Finding the biaxial strain in the (100) plane that gives B2SbAs (P-4m2) the wanted density

Goal: a density of 5.677 g/cm³ for B2SbAs (P-4m2), within 0.010 g/cm³, by tuning the biaxial strain in the (100) plane. Calculations: PBEsol in Quantum ESPRESSO. For this, I am restricted to runs at 0, +1, +2 and +3 %.

At 0 % the result is 5.777 g/cm³.

Result is too high. From physics, stretching a crystal usually lowers its density. Next I ran +1 %, and it gave 5.681 g/cm³. Good enough: the result is within tolerance, and I made two runs in total.